Finding a target minimum direct gap among crystals that contain gallium

Among 11 crystals that contain gallium, which one has a minimum direct gap of 3.4 eV, within 0.1 eV? I find out with PBEsol0 calculations in VASP, one crystal at a time. The crystal structures come from an earlier relaxation with r2SCAN.

The mean atomic mass is known for all candidates. The table below shows it.

| candidate | mean atomic mass (u) |
|---|---|
| ScAl4Ga3N8 (Cm) | 30 |
| AlGaAg2O4 (P-3m1) | 47 |
| GaIn5As6 (P-4m2) | 91 |
| GaIn3N4 (Pm) | 59 |
| Al2GaSb2As (Imm2) | 74 |
| GaInAs2 (P3m1) | 84 |
| YScGa4N6 (Cm) | 41 |
| Sc5GaN6 (P4/mmm) | 32 |
| Sc3Al3Ga2N8 (Cmm2) | 29 |
| AlGa3InP5 (R3m) | 51 |
| Ga2BSbAs2 (P3m1) | 70 |

In earlier results for crystals that contain gallium, the mean atomic mass and the minimum direct gap mostly move in opposite directions: a higher mean atomic mass usually means a smaller minimum direct gap. I let this guide the search.

For Ga2BSbAs2, the first candidate, I get a minimum direct gap of 2.0 eV. Since the value is too low, I move to AlGa3InP5, whose mean atomic mass is lower at 51 u. The result is 2.6 eV. The result is below the target. I therefore choose YScGa4N6, with a lower mean atomic mass of 41 u, and get 4.6 eV. A straight line through the last two results puts the target at a mean atomic mass of about 47 u. Of the candidates left, AlGaAg2O4 comes nearest (47 u), and it gives 4.5 eV. At this point I have to report that the search found nothing. From the rule I followed and the results collected, the mean atomic mass of the wanted crystal should lie between 47 u and 51 u. No candidate still on my list has a mean atomic mass in that range. For comparison, the closest result was AlGa3InP5's, 2.6 eV.